The question here is at which biaxial strain in the (100) plane the maximum zone-centre phonon frequency without LO shift of NiP2 (C2/c) reaches 447.4 cm⁻¹, within 3.0 cm⁻¹. We answer it with LDA calculations in CP2K. The settings we can run are -1.6, -0.8, 0, +0.8 and +1.6 %, and those are the only ones available to us.

We begin at −0.8 %, which gives 489.3 cm⁻¹. The value is above the target, and one point doesn't show us the direction. A second run at −1.6 % gives 503.1 cm⁻¹. From the last two runs, a linear estimate says about +1.63 %. We go to +1.6 %, as close as we can get, and the result is 446.9 cm⁻¹. Close enough, so no further runs are needed.